Matching a required elastic constant C11 within crystals that contain oxygen

The question is which of 8 crystals that contain oxygen has an elastic constant C11 of 74.23 GPa, within 9.00 GPa. I calculate the elastic constant C11 with PBEsol in Quantum ESPRESSO, one candidate at a time.

I collected the formation energy of the candidates from earlier calculations in the following table.

```
candidate  structure  formation energy (eV/atom)
Y3AlO6            R3                       -3.43
LiRePb2O6      Fm-3m                       -1.56
Nb2PbO6        P-31m                       -2.44
Rb3VO8         I-42m                       -1.37
Ba2TiSnO6       P4mm                       -2.77
BaCaNb2O6      Fm-3m                       -2.89
BaO2          I4/mmm                       -1.96
ZnSiO3           R-3                       -2.26
```

Earlier results for crystals that contain oxygen show that those with a higher formation energy mostly have a lower elastic constant C11. This relation guides the choice among the candidates. The first candidate is Ba2TiSnO6, with an elastic constant C11 of 305.11 GPa. Above the target, so next comes LiRePb2O6, whose formation energy is higher at -1.56 eV/atom. It gives 145.11 GPa. The value lies above the target, which points to a higher formation energy. The next candidate is Rb3VO8, with -1.37 eV/atom, and it yields 75.26 GPa. This is the crystal I was looking for, so the search ends here.